This section asks which biaxial strain in its plane gives Bi2Sb4Te6Se3 (single layer) an ionisation energy of 5.23 eV, within 0.01 eV. Each run is a PBEsol calculation in GPAW. The crystal structures had been relaxed beforehand with PBE. We can run calculations at 0, +1, +2 and +4 %, and at no other settings.

The search begins at 0 %, with a result of 5.03 eV.

With the first run already at an end of the range and its value too low, there was just one direction left to go. Moving that way to +2 % gave 5.14 eV.

A linear estimate from the last two results puts the target near +3.6 %. We therefore run at +4 %, the closest available setting, and obtain 5.23 eV.

Since this lies within the tolerance, no further runs are needed.

For reference, every run described above is collected in the following table, in the order it was carried out.

\begin{tabular}{lr}
\hline
strain (\%) & ionisation energy (eV) \\
\hline
0 & 5.03 \\
2 & 5.14 \\
4 & 5.23 \\
\hline
\end{tabular}